Question: at which strain along [001] under uniaxial stress does the band gap of GaInCu2O4 (Pmma) reach 0.310 eV, within 0.007 eV? Calculations with PBE in VASP answer it. Only the settings 0, +1.5, +3 and +4.5 % are available for runs.

The search starts at +3 %, which gives 0.290 eV. The result falls short of the target. A second run, at 0 %, shows the direction and gives 0.354 eV. By a straight line through the last two points, the target lies at about +2.1 %. +1.5 % is nearest and gives 0.327 eV. The target 0.310 eV lies between the results of the neighbouring settings +1.5 % and +3 %, yet both miss the tolerance. Closest: +1.5 %, giving 0.327 eV. Linear interpolation puts the target at about +2.2 %.